Hunting for a particular band gap among crystals that contain lithium

The task is to find, among 8 crystals that contain lithium, one with a band gap of 0.903 eV, give or take 0.200 eV. Candidates are calculated one by one with LDA+SOC in GPAW 26.7.0. The structures used here come from an earlier relaxation with PBEsol, a different method from the one used for the values. For every candidate, the mean atomic mass is known in advance:

| candidate | structure | mean atomic mass (u) |
|---|---|---|
| LiAgS | P4/nmm | 49 |
| LiInO2 | I4_1/amd | 38 |
| Li2Se | Pn-3m | 31 |
| LiLuF4 | I4_1/a | 43 |
| LiGaTe2 | I-42d | 83 |
| LiLuF4 | P2/c | 43 |
| LiInTe2 | I-42d | 94 |
| LiAgTe | P4/nmm | 81 |

Among crystals that contain lithium, a higher mean atomic mass has usually gone together with a smaller band gap. That pattern steers the search.

Beginning with LiLuF4 (P2/c), we obtain a band gap of 6.212 eV. Since the value is above the target, a crystal with a higher mean atomic mass comes next. LiInTe2, whose mean atomic mass is 94 u, yields 1.050 eV. With that result, the search has found its crystal, after two runs.